Finding the pressure at which Sc2Ge2Te3S2 (Cm) reaches a given mean nearest-neighbour distance

The question is at which pressure the mean nearest-neighbour distance of Sc2Ge2Te3S2 (Cm) reaches 2.6438 Å, within 0.0020 Å. I answered it with WC calculations in SIESTA. Settings other than 0, 1.5, 3 and 6 GPa cannot be run.

I started at 0 GPa, which gives 2.6595 Å. The value so far is too high. Since pressure usually brings the atoms closer together, the next run was 3 GPa, which gave 2.6448 Å. This meets the target of 2.6438 Å within the tolerance, and the search stops after two runs.